Matching a target mean nearest-neighbour distance within a set of crystals of space group R3m

Which of 14 crystals of space group R3m has a mean nearest-neighbour distance of 2.8579 Å, within 0.0200 Å? Candidates are calculated one after another with SevenNet-l3i5, run in SevenNet 0.13.0. Each candidate's mean atomic mass is known from the start. The values are as follows.

| candidate | mean atomic mass (u) |
|---|---|
| Ta5AlSiC3 | 99.6 |
| Al4AsP3 | 34.5 |
| VCu3SeS3 | 52.1 |
| AlAgTeS | 73.6 |
| Al2GaInSb4 | 90.7 |
| AlInP2 | 50.9 |
| Al5As3P2 | 42.2 |
| TiVSiC | 34.7 |
| TiMoCN | 42.5 |
| TiNbCN | 41.7 |
| SnC | 65.4 |
| Al2SbAs | 62.7 |
| Sc2CO | 29.5 |
| MgHgTe2 | 120.0 |

Earlier results for crystals of space group R3m show that those with a higher mean atomic mass mostly have a larger mean nearest-neighbour distance. This was used to guide the choice.

Ta5AlSiC3 is calculated first. Its mean nearest-neighbour distance comes out as 2.3122 Å. The value lies below the target. A higher mean atomic mass is therefore sought, and MgHgTe2, at 120.0 u, gives 2.8449 Å. This crystal meets the target. The search was completed in two runs.